The task is to find the shear strain between [100] and [001] that brings the band gap of AlInAsP (Pmm2) to 1.042 eV, within 0.004 eV. Each run uses PBEsol in GPAW. Only the settings 0, +1.5, +3 and +4.5 % are available for this search.

At 0 %, the first calculation gives 1.049 eV. The first result, from a setting at the end of the range, lies above the target. The remaining settings all lie on one side, and the search picks +1.5 % from them. This run returns 1.040 eV. With this result inside the tolerance, the search concludes after two runs. An interpolation between the runs puts the exact value of 1.042 eV near +1.17 %.